For Si (I4/mmm), the aim is a lattice parameter c of 4.26 Å, within 0.04 Å, and the quantity to be varied is the share of Si replaced by Sn. The calculations were carried out at the r2SCAN level in the unnamed code. Calculations are, however, available only at 0, 25, 50, 75 and 100 %, so the answer must be drawn from these settings alone.

A first calculation at 100 % produces 4.65 Å.

50 % is taken next, because the first run, made at the outermost setting, returned a value that was too high and so left only one direction open. The value at 50 % is 4.25 Å.

As this is within the tolerance of the target, the search is complete, having required two runs in all.